Question: at which biaxial strain in the (110) plane does the mean nearest-neighbour distance of InAgSe2 (I-42d) reach 2.615 Å, within 0.001 Å? The answer is obtained from PET-OMAD-S calculations in UPET 0.3.1. Calculations are available only at -0.5, 0, +0.5 and +1 %.

Starting at 0 %, the value obtained is 2.608 Å. The result is too low. The next setting, +0.5 %, was taken on the side indicated by the fact that stretching a crystal usually moves its atoms apart. It gave 2.611 Å.

A straight line through the last two runs reaches the target at about +1.17 %. The nearest available setting is +1 %, which gives 2.615 Å. The deviation from the target 2.615 Å is within the tolerance, so the search stops here.